### Determination of the biaxial strain in the (0001) plane at which ZrAs (P6_3/mmc) attains a specified mean nearest-neighbour distance

For ZrAs (P6_3/mmc), runs with PBEsol in GPAW 26.7.0 were used to locate the biaxial strain in the (0001) plane that gives a mean nearest-neighbour distance of 2.685 Å ± 0.001 Å. Results exist for the settings -1, 0, +1 and +2 % only. Intermediate settings were not computed.

Starting at 0 %, the value obtained is 2.677 Å.

As stretching a crystal usually moves its atoms apart, and the value obtained so far was too low, the search continued with +2 %. The result was 2.695 Å.

On a straight line through the last two results, the target lies at approximately +0.9 %. At +1 %, the closest available setting, the value is 2.685 Å.

With this result the target of 2.685 Å is met within the tolerance, and the search ends.

The following table gives all runs described above, in the order in which they were made.

| strain (%) | mean nearest-neighbour distance (Å) |
|---|---|
| 0 | 2.677 |
| 2 | 2.695 |
| 1 | 2.685 |